### Search for the biaxial strain in its plane that gives Mo2SeS3 (single layer) a target mean nearest-neighbour distance

At which biaxial strain in its plane does Mo2SeS3 (single layer) have a mean nearest-neighbour distance of 2.4253 Å? A deviation of up to 0.0020 Å is accepted. The search uses PBEsol calculations run in VASP 6.6.1. Calculations can be performed at -2.4, -1.2, 0, +1.2 and +2.4 % and at no other setting.

The search starts at 0 %. The result is 2.4091 Å. Status: the value is too low. Known relation: stretching a crystal usually moves its atoms apart. Next setting: +2.4 %. Result: 2.4253 Å. This value is within the tolerance around the target of 2.4253 Å. The search is complete after two runs.